### Choosing the biaxial strain in the (001) plane that gives ZrHf2NbN4 (P2/m) a wanted in-plane stress

The question here is at which biaxial strain in the (001) plane the in-plane stress of ZrHf2NbN4 (P2/m) reaches 9.360 GPa, within 1.000 GPa, and we answer it with PBE calculations in VASP. What we have to work with is a fixed set of settings, namely -2.4, -1.2, +1.2 and +2.4 %.

Our opening run at -2.4 % yields -12.005 GPa. What we have so far is too low. Physics helps here: more stretching needs more tensile stress. Following that, the next setting is +1.2 %, and it gives 5.208 GPa. Drawing a straight line through the last two points puts the target near +2.1 %, so we go to +2.4 %, the closest available setting, and get 9.994 GPa. That result is within the tolerance, and the search ends.